# The strain along [0001] under uniaxial stress at which Sc3AlO6 (R3) reaches a chosen mean nearest-neighbour distance

At which strain along [0001] under uniaxial stress does the mean nearest-neighbour distance of Sc3AlO6 (R3) reach 1.972 Å, within 0.001 Å? Calculations with PET-MAD-S 1.6 in UPET answer this. Runs are possible at -3, -1.5, 0, +1.5 and +3 % and at no other setting.

The first run, at 0 %, gives 1.977 Å. It is known that stretching a crystal usually moves its atoms apart. Since the value so far is too high, this points the search toward -3 %, and that setting gives 1.968 Å. A straight line through the last two runs reaches the target at about -1.7 %. The nearest available setting is -1.5 %, which gives 1.972 Å. This is within the tolerance of the target, so the search ends here.